### Which pressure brings CoB (Pnma) to the wanted lattice parameter b

You wanted to know at which pressure CoB (Pnma) has a lattice parameter b of 3.041 Å, to within 0.001 Å. I ran r2SCAN in GPAW 26.7.0 at several settings to find out. Runs are possible at 0, 2.5, 5 and 10 GPa and at no setting in between.

Starting at 0 GPa, the calculation gave 3.048 Å.
With the current value too high, and given that pressure usually shortens the lattice parameters, the sensible next step was 5 GPa. It produced 3.034 Å.
A straight line through the last two runs reaches the target at about 2.5 GPa. The nearest setting available is 2.5 GPa, which gave 3.041 Å.
Since that falls inside the tolerance, no further runs were needed. In total it took three runs.

In case it helps, the table below has each of these runs, in the order they were made.

\begin{tabular}{lr}
\hline
pressure (GPa) & b (Å) \\
\hline
0 & 3.048 \\
5 & 3.034 \\
2.5 & 3.041 \\
\hline
\end{tabular}